Among 11 crystals that contain antimony, I'm looking for one whose minimum optical phonon frequency comes to 46.3 cm⁻¹, within 3.0 cm⁻¹. Method: PET-OMat-S in UPET, one candidate per run. Here is the bulk modulus for each candidate, taken from earlier calculations.

```
candidate   structure  bulk modulus (GPa)
Hf6AlBSb          P-6              120.96
Ga2SbAsP2        Imm2               42.61
TaSbS2          P-6m2               86.25
AlGaSbAs         Pmm2               53.37
Ni3Sn2Sb2          Cm               97.98
Zr2Co2BiSb        R3m              117.46
Na4HgSb2         R-3m               16.38
GaB2SbAs2       I-4m2               88.05
AlIn3Sb3As         Pm               41.92
AlGa2InSb4       Amm2               42.98
In4SbPN2           Cm               61.43
```

Among crystals that contain antimony, a higher bulk modulus has mostly gone with a higher minimum optical phonon frequency in earlier results, so the search uses that as a guide. Candidate 1 is In4SbPN2, with a minimum optical phonon frequency of 35.2 cm⁻¹. The result is below the target, so the next candidate should have a higher bulk modulus. TaSbS2 has 86.25 GPa and comes out at 47.9 cm⁻¹. So this crystal is the one, and no further candidates need checking.